**HfSiO4 (I4_1/amd): setting the strain normal to the plane by biaxial strain in the (001) plane**

Using VASP with HSE06, we look for the biaxial strain in the (001) plane at which the strain normal to the plane of HfSiO4 (I4_1/amd) comes to -0.28 %, to within 0.06 %. Sampling is restricted to -1, -0.5, +0.5 and +1 %, with nothing in between.

With -0.5 % as the starting point, the value is 0.31 %. It is known that a crystal that is stretched in a plane usually gets thinner across it. With the current value too high, that points to +0.5 %, and the run there gives -0.30 %. The target of -0.28 % is met within the tolerance, and the search is complete after two runs. Exactly -0.28 % would correspond, by interpolation, to about +0.467 %.